The question is which share of Mg replaced by Sc brings the elastic constant C44 of MgB2 (P6/mmm) to 91.86 GPa within 6.00 GPa. I calculate this with PBEsol in VASP. The available settings are 0, 25, 75 and 100 %, and I have no runs between them.

Starting at 0 %, I get 77.34 GPa. The first run uses the setting at one end of the range and gives a value that is too low. Only settings on one side remain, so 75 % comes next. It gives 156.79 GPa. A linear estimate from the last two runs puts the target near 14 %, so I run at 25 %, the closest available setting. It gives 92.90 GPa. This falls within the tolerance, so I ended the search.